The question addressed here is at which biaxial strain in the (100) plane the mean nearest-neighbour distance of WTeO6 (Cmmm) reaches 1.901 Å, within 0.002 Å, and calculations with GPAW 26.7.0 at the PBEsol level are used to answer it. It should be kept in mind that the available settings are limited to -1.6, -0.8, 0, +0.8 and +1.6 %.

Starting at 0 %, one obtains 1.894 Å. The result so far was too low, and since stretching a crystal usually moves its atoms apart, the next run used +1.6 %, which gave 1.908 Å. A linear estimate based on the two latest runs gives roughly +0.80 %, and the calculation at the closest available setting, +0.8 %, returns 1.901 Å. The result is therefore close enough to the target, and the search concluded after three runs.

Each of the calculations discussed above is listed in the table that follows, in the order in which it was run.

```
strain (%)  mean nearest-neighbour distance (Å)
0                                         1.894
1.6                                       1.908
0.8                                       1.901
```